We ask at which strain along [0001] under uniaxial stress the transverse strain of Cd5TeS4 (R3m) reaches −0.214 %, within 0.050 %, and answer this with PBEsol calculations in VASP. No settings other than -1.5, -0.75, +0.75 and +1.5 % were considered in the runs.

The search opens with a run at −1.5 %, which gives 0.470 %. The current value is too high, and the physics offers a clear guide here: a crystal that is stretched in one direction usually shrinks across it. Following this, the search turns to −0.75 %, where the value is 0.234 %. Fitting a straight line to the last two results gives an estimate of about +0.67 %. The nearest available choice is +0.75 %, where the calculation returns −0.232 %. That result is close enough to the target, so no further runs are needed. In total the search took three runs.

Taken together, the runs described above are shown in the table that follows, in the order they were completed.

```
strain (%)  transverse strain (%)
−1.5                        0.470
−0.75                       0.234
0.75                       −0.232
```